I want to find the volume per atom at which Bi (fcc) has a pressure of 4.2 GPa, to within 0.6 GPa. The runs use RPBE in VASP 6.6.1. For reference, the settings that can be run are 28.841, 30.152, 31.463, 32.774, 34.085, 35.396 and 36.707 Å³. Values in between cannot be computed directly.

I start at 35.396 Å³, which gives -3.2 GPa. So far the result is too low. It is known that a smaller volume means a higher pressure. That points to 32.774 Å³ as the next setting, and it gives -0.3 GPa.

A linear estimate from the last two points puts the target near 28.7 Å³. I run at 28.841 Å³, the closest setting, and get 7.7 GPa. Linearly, the last two runs point to about 30.6 Å³. The run at 30.152 Å³, as close as the settings allow, gives 4.4 GPa. The target of 4.2 GPa is now met within the tolerance, so the search ends after four runs.